Selecting from crystals that contain selenium by formation energy

We seek, among 14 crystals that contain selenium, one with a formation energy of −0.925 eV/atom (tolerance 0.020 eV/atom). Candidates are calculated one by one with PET-OMAD-S in UPET 0.3.1. The candidates are listed below with their mean atomic mass, which is known beforehand.

```
candidate             mean atomic mass (u)
ZnCd2HgSe2S2 (R3m)                    89.1
Cd5TeSe4 (Imm2)                      100.6
Mg5TeSe4 (Imm2)                       56.5
CdPb3Se3S (R3m)                      125.4
Bi2Sb2Te5Se (Cm)                     137.8
MgBeSe2 (P3m1)                        47.8
SnPb5Se2S4 (C2/m)                    120.1
ZnHgSe2 (R3m)                        106.0
Zn8Te4Se3S (I-4m2)                    81.4
LiAsSe2 (Cc)                          60.0
Zn3Cd3Se2S4 (P3m1)                    68.3
Cd4TeSeS2 (Pmmm)                      90.0
Zn5SeS4 (Cm)                          53.4
Zn3Hg3TeSe2S3 (P31m)                  98.3
```

Among crystals that contain selenium, a higher mean atomic mass has mostly gone with a higher formation energy in earlier results, and we use this to choose.

Starting with ZnHgSe2, the calculated formation energy is −0.409 eV/atom. Since the value exceeds the target, we choose a lower mean atomic mass: MgBeSe2 (47.8 u), which gives −0.915 eV/atom. We have found the crystal matching −0.925 eV/atom, after two runs.